At which biaxial strain in the (001) plane does the mean nearest-neighbour distance of Si3GeO8 (Immm) reach 1.7976 Å? A deviation of 0.0010 Å is allowed. The runs use MACE-MPA-0 in MACE. The settings at which a calculation may be performed are restricted to 0, +0.75, +1.5 and +2.25 %.

The search begins at 0 %. There the value is 1.7892 Å. So far the result was too low. It is known that stretching a crystal usually moves its atoms apart. That pointed to +0.75 % as the next setting. The run gave 1.7975 Å. The target is met within the tolerance. That ends the search after two runs.